# Search for a target band gap among crystals of space group P4/mmm that contain oxygen

The aim is to find which of 9 crystals of space group P4/mmm that contain oxygen has a band gap of 1.84 eV, within 0.06 eV. The band gap is calculated for one candidate at a time with WC in PySCF. The crystal structures were relaxed beforehand with PBEsol, a different method from the one used for these values. The following table gives the known mean atomic mass of every candidate.

```
candidate,mean atomic mass (u)
La8Te3SO8,82.71
Ba2TaSnO6,67.03
La2ScAlO6,44.58
KTi2BiO6,43.98
TaAlSn2O6,54.13
Lu8Te3SO8,97.13
NdBi2BrO4,88.26
TaAlPb2O6,71.83
KLaSn2O6,51.14
```

Earlier results for crystals of space group P4/mmm that contain oxygen show that a higher mean atomic mass mostly goes with a smaller band gap. This tendency guided the choice of candidates. The first calculation, for Ba2TaSnO6, yields a band gap of 0.00 eV. The result lies below the target, so KTi2BiO6, whose mean atomic mass is lower at 43.98 u, is calculated next. It yields 1.81 eV. This crystal is therefore the one sought.